The question is simple to state: what strain along the line at right angles to a shortest lattice vector under uniaxial stress gives HfTiTe2Se2 (single layer) a mean nearest-neighbour distance of 2.682 Å, to within 0.001 Å? Calculations with PET-OMat-S in UPET provide the answer. For this question, I am limited to -1.2, 0, +1.2 and +2.4 %.

At 0 % the calculation gives 2.678 Å.

My result is too low at this point. Since stretching a crystal usually moves its atoms apart, the next setting should be +1.2 %. It gives 2.682 Å. With this I have reached 2.682 Å within the tolerance, after two runs in all.